Take 15 films that contain silver. We look for a work function of 5.612 eV, with a tolerance of 0.070 eV. We calculate one crystal after another with PBEsol in VASP 6.6.1.

We start from what earlier calculations give us. That is the mean nearest-neighbour distance of every candidate, listed below.

```json
[
  {"candidate": "Al2CuAg(110)", "crystal structure": "P4mm", "film": "5.9 Å", "mean nearest-neighbour distance (Å)": 2.63},
  {"candidate": "AgPd2(0001)", "crystal structure": "–", "film": "7 Å, Pd at the surface", "mean nearest-neighbour distance (Å)": 2.78},
  {"candidate": "LaMgAg2(110)", "crystal structure": "Heusler", "film": "10.1 Å", "mean nearest-neighbour distance (Å)": 2.90},
  {"candidate": "AgW4(110)", "crystal structure": "I4/mmm", "film": "6.8 Å", "mean nearest-neighbour distance (Å)": 2.64},
  {"candidate": "AgPd(111)", "crystal structure": "–", "film": "9 Å, Ag at the surface", "mean nearest-neighbour distance (Å)": 2.74},
  {"candidate": "TiAg3(111)", "crystal structure": "Cu3Au type", "film": "4.7 Å", "mean nearest-neighbour distance (Å)": 2.69},
  {"candidate": "CuAg2Sn(100)", "crystal structure": "Pmmn", "film": "9.2 Å", "mean nearest-neighbour distance (Å)": 2.78},
  {"candidate": "AgO(001)", "crystal structure": "I4_1/a", "film": "4.6 Å", "mean nearest-neighbour distance (Å)": 2.03},
  {"candidate": "NiAg(10-10)", "crystal structure": "R-3m", "film": "5.4 Å", "mean nearest-neighbour distance (Å)": 2.48},
  {"candidate": "Ag3Pt(111)", "crystal structure": "Cu3Au type", "film": "4.6 Å", "mean nearest-neighbour distance (Å)": 2.76},
  {"candidate": "Ag2Au3(001)", "crystal structure": "Immm", "film": "7.2 Å", "mean nearest-neighbour distance (Å)": 2.81},
  {"candidate": "Ta5Co9Ag6(0001)", "crystal structure": "–", "film": "10 Å, Ag at the surface", "mean nearest-neighbour distance (Å)": 2.45},
  {"candidate": "Ag3NO2(101)", "crystal structure": "–", "film": "8 Å, N at the surface", "mean nearest-neighbour distance (Å)": 2.04},
  {"candidate": "AlCuAg(010)", "crystal structure": "Imm2", "film": "7.9 Å", "mean nearest-neighbour distance (Å)": 2.55},
  {"candidate": "Li2CdAg(100)", "crystal structure": "–", "film": "11 Å, Ag at the surface", "mean nearest-neighbour distance (Å)": 2.74}
]
```

Earlier results give us a hint for films that contain silver. Those with a larger mean nearest-neighbour distance mostly have a smaller work function. We let this guide the choice.

1. We start with Li2CdAg(100). The result is 3.773 eV.
2. Below target. We go to Ag3NO2(101), with its smaller mean nearest-neighbour distance of 2.04 Å, and get 5.514 eV.
3. The result is too low, so the next mean nearest-neighbour distance should be smaller. AgO(001) has 2.03 Å. It gives 5.588 eV.

This meets 5.612 eV within the tolerance. So the search has found its crystal.